Selection of a crystal from crystals that contain yttrium by its effective electron mass

The question is which of 17 crystals that contain yttrium has an effective electron mass of 0.422 mₑ, within 0.040 mₑ. The effective electron mass is calculated for one candidate at a time with r2SCAN in VASP 6.6.1. Earlier calculations provide minimum direct gap for all candidates, as summarised below.

```
candidate  structure  minimum direct gap (eV)
LaLu3Y2O9         Cm                      4.4
YTaSiGeO8      I-4m2                      4.0
YSc2GaN4      P4/mmm                      0.7
LaYH6O6          P-6                      4.3
La2YAlO6      P4/mmm                      2.3
LaYAl2O6      P2_1/c                      4.0
YSc2AlN4        Pmmm                      0.7
YTlS2           R-3m                      3.0
La2YAlO6        C2/m                      4.7
YAl4N5        I4/mmm                      1.2
La2YScO6       P-3m1                      2.5
YScGa2N4          Cm                      1.8
YTaNi2Sn2        R3m                      0.9
YGa2BN4         P3m1                      2.1
YGa5N6         P-3m1                      1.3
YScGaN3         Imm2                      2.0
Y2GaInS6       P-6m2                      0.7
```

Among crystals that contain yttrium, minimum direct gap and effective electron mass mostly rise together according to earlier results. This trend was used to pick the next candidate.

Starting with YScGa2N4, a value of 0.219 mₑ is found.

As the result is below the target, La2YScO6 was chosen next for its larger minimum direct gap (2.5 eV). This gives 0.550 mₑ.

The linear estimate based on the last two points gives a minimum direct gap of about 2.2 eV. Among the candidates not yet calculated, La2YAlO6 (P4/mmm) is closest at 2.3 eV. It gives 0.679 mₑ.

For La2YAlO6 (P4/mmm), the result went the wrong way despite its minimum direct gap. Other factors besides minimum direct gap clearly play a part, so further candidates are calculated. As the result is above the target, YScGaN3 was chosen next for its smaller minimum direct gap (2.0 eV). This gives 0.388 mₑ.

The search therefore stops here, since this is the crystal that was sought.